# YCu (CsCl type): adjusting share of Cu replaced by In to reach a given longitudinal speed of sound

Target: a longitudinal speed of sound of 4.115 km/s for YCu (CsCl type), to within 0.020 km/s, by varying the share of Cu replaced by In. Calculations were done with PBEsol in VASP. Calculations can only be run at the following settings: 0, 25, 50 and 75 %.

We started at 0 %, which gives 4.499 km/s.

Starting from an extreme setting gave a value above the target. That leaves only the settings on one side, and 50 % comes next, at 4.227 km/s.

A straight line through the last two runs reaches the target at about 71 %. The nearest available setting is 75 %, which gives 4.126 km/s.

That falls within the tolerance, which ends the search after three runs.